Adjusting strain along [010] under uniaxial stress to set the volume per atom of WSnO5 (Cc)

The aim was a volume per atom of 12.505 Å³ for WSnO5 (Cc), with a tolerance of 0.010 Å³, reached by varying the strain along [010] under uniaxial stress. All runs were done in UPET 0.3.1 at the PET-OMat-S level. Runs were available for -3, -2, -1 and 0 %, and only for these.

The search began at −3 %, which gave 12.443 Å³. The value so far was too low. Because stretching a crystal usually gives it more volume, the next run used −2 %, which gave 12.508 Å³. This was within the tolerance, and the search ended after two runs.